### Finding the strain along [001] under uniaxial stress that gives Zr2CoSi2 (C2/m) a wanted density

Calculations with PBEsol in Quantum ESPRESSO are used to determine the strain along [001] under uniaxial stress at which the density of Zr2CoSi2 (C2/m) comes to 6.316 g/cm³, within a tolerance of 0.005 g/cm³. In answering it, we can draw only on calculations at -1.5, -0.75, 0, +0.75 and +1.5 %, the settings at which runs are possible.

A first calculation at 0 % returns 6.337 g/cm³. The result up to this point is too high. It is known that stretching a crystal usually lowers its density, so the setting has to be shifted accordingly, and with +0.75 % the calculation gives 6.314 g/cm³. Since this is within the tolerance, no further runs are needed, and the search ends after two runs. An interpolation between the runs places the setting for exactly 6.316 g/cm³ at about +0.685 %.